### Control of mean nearest-neighbour distance in Ca2PtO4 (Pbam) by thickness of a film with (100) faces

At which thickness of a film with (100) faces does the mean nearest-neighbour distance of Ca2PtO4 (Pbam) come to 2.082 Å, within 0.002 Å? This question is addressed by HSE06 calculations performed with the unnamed plane-wave code. No settings other than 5.7, 8.6, 11.4 and 14.3 Å were included in the calculations.

A first run is performed at 5.7 Å and gives 2.056 Å. The starting setting lay at the end of the available range and produced a value that was too low. Only settings on one side are thus admissible, and 8.6 Å, tested next, gives 2.075 Å. Moving further in the same direction, to 11.4 Å, is required, as the last step did not go far enough. The result is 2.083 Å. The target is reproduced within the tolerance, and the search terminates at this point.